The goal is the strain along [001] under uniaxial stress at which Co2PdPt (Cmmm) has a density of states near the Fermi level of 1.22 states/eV per atom, to within 0.01 states/eV per atom. Each run uses PBE in FLEUR MaX-R8.1. The choice of setting is limited to -2, -1, 0, +1 and +2 %.

Start at 0 %. This gives 1.18 states/eV per atom. The result lies below the target. Which way to move is not yet clear, so a second run follows at +2 %. It gives 1.26 states/eV per atom. The linear estimate from the last two runs is about +1.0 %. We take +1 %, the nearest available, and obtain 1.22 states/eV per atom. This meets the target, 1.22 states/eV per atom, within the tolerance. The search took three runs.